This page records a search among 9 crystals that contain vanadium for a density of 8.24 g/cm³, within 0.10 g/cm³. Each candidate is calculated in turn with r2SCAN+D3(BJ)-ATM in the unnamed plane-wave code. The table below gives the known mean atomic mass of every candidate.

| candidate | structure | mean atomic mass (u) |
|---|---|---|
| YScV2O8 | I-4 | 30 |
| V2SeS | P-6m2 | 53 |
| YV2AlO8 | I-4 | 29 |
| LuYV2O8 | I-4 | 41 |
| V2O5 | P-1 | 26 |
| V8Au | I4/mmm | 67 |
| BiVO4 | I4_1/a | 54 |
| HfTiV2O8 | Imm2 | 38 |
| ScVO4 | I4_1/a | 27 |

For crystals that contain vanadium, earlier results indicate that the density is mostly higher when the mean atomic mass is higher. This trend was applied when selecting candidates.

1. First, LuYV2O8 is tried, giving 5.95 g/cm³.
2. The result is below the target. BiVO4, whose mean atomic mass is higher (54 u), is calculated next, and 7.11 g/cm³ is obtained.
3. Fitting a straight line to the last two results gives a mean atomic mass of about 67 u. So V8Au is next, at 67 u. Its result is 8.25 g/cm³.

The search is complete at this point. The crystal sought is this one, found after three runs.